Which of 10 crystals of three elements has a minimum direct gap of 5.15 eV, within 0.20 eV? To find out, we calculate the minimum direct gap with revTPSS in VASP 6.6.1, one candidate at a time. Before these calculations, the structures had been relaxed with another method, PBEsol. To guide the search, we can use the mean atomic mass of each candidate, which is already known and given in the table.

```
candidate,structure,mean atomic mass (u)
Sc2Ti2Se7,C2/m,67.13
TaInO4,P-4m2,59.96
FeTeS,Pmn2_1,71.83
ScGaN2,R-3m,35.67
HfSiO4,P2,45.10
BiAsO4,I-4,57.98
Na4HgP2,R-3m,50.64
CaTiO3,Pnma,27.19
PbTiO3,cubic perovskite,60.61
Al3GaO6,R3,24.67
```

Among crystals of three elements, earlier results show that the minimum direct gap is mostly smaller when the mean atomic mass is higher. This guided which candidate we tried. The first candidate is Na4HgP2, and its minimum direct gap comes out as 1.27 eV. That is too low. The next candidate should have a lower mean atomic mass, so we choose Al3GaO6, with 24.67 u, and obtain 5.05 eV. That matches the target of 5.15 eV, and so this crystal is the one sought. The search took two runs in total.